Problem: at which biaxial strain in the (001) plane does the density of Mo6PbSe4S4 (P-1) reach 6.412 g/cm³, within 0.006 g/cm³? Calculations with GFN1-xTB in tblite answer this. The set of settings for which results can be obtained is limited to -0.5, 0, +0.5 and +1 %.

Starting at 0 % gives 6.461 g/cm³. The last result is too high, and stretching a crystal usually lowers its density. Accordingly, +1 % is tried next. It yields 6.401 g/cm³. The results at 0 % and +1 % bracket the target. A run at +0.5 %, which lies between them, gives 6.431 g/cm³. Result: no setting is within the tolerance. The target 6.412 g/cm³ is bracketed by the neighbours +0.5 % and +1 %, but both miss it. Closest: +1 %, with 6.401 g/cm³. Linear estimate for the target: about +0.82 %.